This search looks for the share of As replaced by Sb that brings the lattice parameter a of AlBAsN (P-6m2) to 3.26 Å within 0.01 Å. All runs use PBE+D3(BJ) in VASP 6.6.1. The available settings are 0, 25, 50, 75 and 100 %, and runs at settings in between are not possible.

The search begins at 75 %, which gives 3.42 Å. As the value is above the target and the direction is not yet known, a run at 50 % follows. The result is 3.36 Å. Using a straight line through the two latest results gives about 8 %, and the run at 0 %, the nearest setting, gives 3.26 Å. With this result inside the tolerance, no further runs are needed.